In this example, the biaxial strain in the (001) plane is sought at which the band gap of Si3Ge3N8 (Pm) reaches 4.454 eV, within 0.009 eV. The question is answered by calculations with mBJ in VASP 6.6.1. Before these calculations, the crystal structures had been relaxed with PBE. Runs are restricted to a fixed set of settings, namely -3, -2, -1 and 0 %.

The search is started at 0 %, where 4.283 eV is obtained. A value that is too low was found at the first setting, which lies at the edge of the available range. All remaining candidates are on one side of it. −1 % is therefore chosen, and the result is 4.394 eV.

From the last two runs, a straight line gives about −1.5 % for the target. The closest available setting, −2 %, is chosen, and 4.453 eV is found. The target is therefore met within the tolerance, and the search ends here after three runs.